Question for this entry: which of the 9 crystals of space group P-62m reaches an elastic constant C11 of 147.08 GPa (within 3.00 GPa)? Each candidate gets its own PET-OMat-S calculation in UPET 0.3.1. Listing the volume per atom of each candidate, taken from calculations done before:

```
candidate    volume per atom (Å³)
Hf6Ga2Mo                   20.251
Ti3Ni3SiGe2                13.671
Hf3P2S3                    19.569
Zr3P2S3                    20.064
Ti3P2S3                    16.985
Zr3Ag4Ge2                  18.853
Ti6Sn2B                    17.007
GaPt2                      15.259
VPtSi                      14.496
```

I go by a trend among crystals of space group P-62m: a larger volume per atom usually comes with a lower elastic constant C11.

Starting with Zr3P2S3, I get an elastic constant C11 of 217.30 GPa. Too high. I moved to Hf6Ga2Mo, whose volume per atom is larger (20.251 Å³), and got 148.96 GPa. This is within tolerance, so the search ends here after two runs.